### A target mean nearest-neighbour distance among crystals of space group C2/m

We have 9 crystals of space group C2/m. We want one whose mean nearest-neighbour distance is 2.64 Å, give or take 0.02 Å. Candidates are calculated one by one with PBE+D3(BJ) in VASP 6.6.1.

The mean atomic mass of each candidate is known in advance. Here it is.

| candidate | mean atomic mass (u) |
|---|---|
| CdPTe3 | 105 |
| InCuBr4 | 83 |
| ScCuBr4 | 71 |
| Ti2Sn3S10 | 51 |
| InSn | 117 |
| PtRhTe4 | 135 |
| Te | 128 |
| GaSbTeSe2 | 95 |
| ScAuBr4 | 94 |

Among crystals of space group C2/m, a higher mean atomic mass mostly goes with a larger mean nearest-neighbour distance. We use this to choose the next candidate.

We begin with InCuBr4. It gives 2.67 Å. Too high. The next candidate should have a lower mean atomic mass. We take ScCuBr4 (71 u), which gives 2.63 Å. The search ends here. This crystal is the one.